Finding the strain along [010] under uniaxial stress at which TiWO4 (Cmmm) reaches a given mean nearest-neighbour distance

In this exercise we look for the strain along [010] under uniaxial stress at which TiWO4 (Cmmm) has a mean nearest-neighbour distance of 1.969 Å, within 0.001 Å. The calculations are done with PET-MAD-S 1.6 in UPET. Only the settings 0, +1, +2 and +3 % are open to calculation, so the search proceeds over this list alone.

Our first run is made at +3 %, and it gives 1.978 Å. So far the value is too high. Since stretching a crystal usually moves its atoms apart, the next setting should lie on the side that corrects this, and we therefore try +2 %, which gives 1.977 Å. We are closer but not yet there, so we continue in the same direction to 0 %, where we find 1.961 Å. From a linear estimate through the last two runs, the target should lie near +1.0 %. The closest setting on offer is +1 %, which gives 1.969 Å. This is within the tolerance of the target, so the search ends here.

All of the runs described above appear in the following table, kept in their original order.

| strain (%) | mean nearest-neighbour distance (Å) |
|---|---|
| 3 | 1.978 |
| 2 | 1.977 |
| 0 | 1.961 |
| 1 | 1.969 |